The question here is which biaxial strain in the (0001) plane sets the mean nearest-neighbour distance of Si5SnC6 (P3m1) to 1.907 Å, within 0.001 Å, and we answer it with PBE calculations in GPAW 26.7.0. The available settings are -2.4, -1.2, 0, +1.2 and +2.4 %, and no others.

We start at 0 % and obtain 1.912 Å. The value so far is too high. Since stretching a crystal usually moves its atoms apart, the next run moves to -1.2 %, which gives 1.907 Å. With this value inside the tolerance, no further run is needed.